A crystal with a mean nearest-neighbour distance of 2.0603 Å, within 0.0600 Å, is sought among 11 crystals of two elements. One candidate at a time is calculated with PBEsol in VASP 6.6.1.

The mean atomic mass is available for all candidates and appears in the following table.

<table>
<tr><th>candidate</th><th>structure</th><th>mean atomic mass (u)</th></tr>
<tr><td>CsRb</td><td>P2_1/m</td><td>109</td></tr>
<tr><td>LaSm</td><td>P4/mmm</td><td>145</td></tr>
<tr><td>Zn3Bi2</td><td>Pn-3m</td><td>123</td></tr>
<tr><td>NiSi</td><td>C2/c</td><td>43</td></tr>
<tr><td>La8S</td><td>P-62m</td><td>127</td></tr>
<tr><td>ZnF2</td><td>P6_222</td><td>34</td></tr>
<tr><td>CdAg2</td><td>P6_3/mmc</td><td>109</td></tr>
<tr><td>SiSe2</td><td>C2</td><td>62</td></tr>
<tr><td>NaPd3</td><td>I4/mmm</td><td>86</td></tr>
<tr><td>Cu5Ag3</td><td>P2/m</td><td>80</td></tr>
<tr><td>SnO2</td><td>Pbca</td><td>50</td></tr>
</table>

We rely on a trend found in earlier results for crystals of two elements. A higher mean atomic mass there mostly comes with a larger mean nearest-neighbour distance. This trend informs which candidate to try. Starting with Cu5Ag3, the result is 2.6077 Å. The result is above the target. A lower mean atomic mass is chosen next: SiSe2, with 62 u, which gives 2.2932 Å. A linear estimate gives a mean atomic mass of about 49 u. Among the remaining candidates, SnO2 comes closest at 50 u. It gives 2.0543 Å. The result agrees with the target of 2.0603 Å within the tolerance. This crystal is the one looked for.